# Searching crystals of three elements for a wanted minimum direct gap

The task is to find, among 12 crystals of three elements, a crystal with a minimum direct gap of 0.9 eV give or take 0.2 eV. We work through the candidates one by one, using HSE06 in VASP.

Earlier calculations provide the formation energy of every candidate, as listed here.

```
candidate,formation energy (eV/atom)
K2MoO4 (spinel),-2.109
ScInS2 (R3m),-1.435
SrCaO2 (R-3m),-2.889
MgSc2O4 (R3m),-3.401
SnPb5Te6 (C2/m),-0.437
Ca2AuAs (Heusler),-0.999
ZrGeO4 (I4_1/a),-2.723
Sn2Bi2O7 (Fd-3m),-1.473
MgHgS2 (Cm),-0.877
TlPbBr3 (Pnma),-1.034
SnSiO4 (I-4),-2.166
SrW2O6 (C2/m),-2.394
```

Among crystals of three elements, a higher formation energy usually goes with a smaller minimum direct gap, according to earlier results. This helps us decide which candidate to try next.

1. Our first calculation is for SrCaO2, with a result of 5.2 eV.
2. The value lies above the target, so we turn to MgHgS2, whose formation energy of −0.877 eV/atom is higher. It comes out at 2.1 eV.
3. The result is above the target. We therefore move to a higher formation energy and try SnPb5Te6 (−0.437 eV/atom), which gives 0.9 eV.

This is the crystal that meets the target, found after three runs.